From 8 crystals of space group R3m that contain copper, a crystal with a Fermi velocity of 3.006 ×10⁵ m/s, within 0.300 ×10⁵ m/s, is to be found. Candidates are calculated singly with r2SCAN in VASP. All structures had been relaxed with PBE before the values were calculated.

The candidates are listed with their known mean atomic mass.

```
candidate  mean atomic mass (u)
CdCuO2                       52
AlCuAg                       66
Al2NiCu                      44
CdCuS2                       60
Al2CuAg                      56
TiAl2Cu                      41
NiCu2Ru                      72
GaCuO2                       41
```

Among crystals of space group R3m that contain copper, a higher mean atomic mass has mostly been found together with a higher Fermi velocity in earlier calculations, and the search is guided accordingly. For NiCu2Ru, the first candidate, the Fermi velocity comes out as 3.468 ×10⁵ m/s. Too high. A lower mean atomic mass is chosen next, that of AlCuAg (66 u), which yields 9.390 ×10⁵ m/s. Contrary to the rule of thumb, AlCuAg lies further from the target, which shows that the mean atomic mass alone does not decide. The search goes on. Since the value is too high, TiAl2Cu is calculated next for its lower mean atomic mass of 41 u. The result is 3.211 ×10⁵ m/s. With three runs made in total, this crystal is identified as the one sought.